Which of 9 crystals that contain sodium has a band gap of 0.98 eV, within 0.07 eV? The band gap is calculated with PW91 in VASP 6.6.1, one candidate at a time. All calculations start from structures that had been relaxed with PBE. For all candidates, the mean atomic mass is known in advance:

| candidate | structure | mean atomic mass (u) |
|---|---|---|
| NaBiTe2 | P3m1 | 121.79 |
| Na3NbO8 | I-42m | 24.16 |
| Na3HF2 | C2/m | 18.00 |
| Na2Nb2Te3O3 | R3m | 66.26 |
| NaCa2Nb3O10 | P4/mmm | 33.87 |
| NaCa2Ta3O10 | P4/mmm | 50.37 |
| Cs2NaMoF6 | Fm-3m | 49.87 |
| NaGeN | P6_3mc | 36.54 |
| Na2Nb2S3O3 | R3 | 37.60 |

Earlier results for crystals that contain sodium show that those with a higher mean atomic mass mostly have a smaller band gap. This guides the choice of the next candidate.

We start with Na3HF2 and obtain 4.25 eV. Above the target: the next choice is NaBiTe2, with a higher mean atomic mass of 121.79 u, giving 1.01 eV. This crystal is the one sought, and the search ends.